# Selecting one of the crystals that contain tungsten by volume per atom

Among 10 crystals that contain tungsten, I searched for one with a volume per atom within 0.200 Å³ of 17.449 Å³, calculating the candidates one at a time with LAK in VASP 6.6.1. For all candidates, the mean atomic mass was known beforehand. It is listed here.

<table>
<tr><th>candidate</th><th>structure</th><th>mean atomic mass (u)</th></tr>
<tr><td>WMo3</td><td>P4/mmm</td><td>118</td></tr>
<tr><td>AlW3C2</td><td>P6_3/mmc</td><td>100</td></tr>
<tr><td>NbW7</td><td>P-4m2</td><td>172</td></tr>
<tr><td>NbWMo2</td><td>Heusler</td><td>117</td></tr>
<tr><td>TaWMoN3</td><td>R3</td><td>84</td></tr>
<tr><td>TaW</td><td>P4/nmm</td><td>182</td></tr>
<tr><td>WMo3N2</td><td>Imm2</td><td>83</td></tr>
<tr><td>AlWAsC</td><td>P3m1</td><td>74</td></tr>
<tr><td>TaW6Mo</td><td>R-3m</td><td>172</td></tr>
<tr><td>NbCr2WN2</td><td>P4mm</td><td>68</td></tr>
</table>

Among crystals that contain tungsten, earlier results show that those with a higher mean atomic mass mostly have a larger volume per atom. I used this to guide the choice. A first run for NbW7 gives 16.679 Å³. That is too low, so I turned next to a crystal with a higher mean atomic mass: TaW, whose mean atomic mass is 182 u. It gives 17.577 Å³. This crystal is the one I was looking for.